## The band gap of GaS (P6_3/mmc) versus the biaxial strain in the (0001) plane, and where it meets the target

To find the biaxial strain in the (0001) plane at which the band gap of GaS (P6_3/mmc) comes to 2.309 eV (within 0.010 eV), I ran HSE06@PBE calculations in GPAW. Before these runs, all structures were relaxed with PBE+D3(BJ). As for the grid, it covers -1.6, -0.8, 0, +0.8 and +1.6 % and nothing in between, since no other settings could be run.

A first run at 0 % yields 2.243 eV. That is too low, and one run doesn't show which way to go, so the second run is at -1.6 %. It gives 2.372 eV. Linearly, the last two runs point to about -0.82 %. I used -0.8 %, the nearest setting, and got 2.309 eV. That matches 2.309 eV within tolerance, so the search is done.